# Li2CN2 (I4/mmm): finding the right biaxial strain in the (001) plane for a target maximum zone-centre phonon frequency without LO shift

Take Li2CN2 (I4/mmm). Which biaxial strain in the (001) plane gives it a maximum zone-centre phonon frequency without LO shift of 2089 cm⁻¹, to within 1 cm⁻¹? We'll find out by running LDA in VASP 6.6.1. Runs are possible at -1, -0.5, 0, +0.5 and +1 %. That's the full list.

Start with 0 %. It comes out at 2096 cm⁻¹. The value is too high. To see which way it moves, we need a second run. At +0.5 % it's 2093 cm⁻¹.

Put a straight line through those two points. The target sits at roughly +1.17 %. We run +1 %, the nearest setting, and get 2089 cm⁻¹. That is within the tolerance. We stop here.